At which pressure does the entropy at 298 K of InTlSe2 (I4/mcm) reach 47.5 J/(K·mol of atoms), within 0.2 J/(K·mol of atoms)? We answer this with PET-OMAD-S calculations in UPET. The choice is limited to 1.5, 3, 4.5 and 6 GPa. A run at a setting in between is not possible.

We start at 6 GPa. The result is 44.5 J/(K·mol of atoms).

The first run used the setting at one end of the range, and its result was too low. Only settings on one side remain. The next run uses 3 GPa and gives 46.5 J/(K·mol of atoms).

A straight line through the last two runs reaches the target at about 1.5 GPa. The nearest available setting is 1.5 GPa. It gives 47.6 J/(K·mol of atoms).

This meets the target. The search is over after three runs.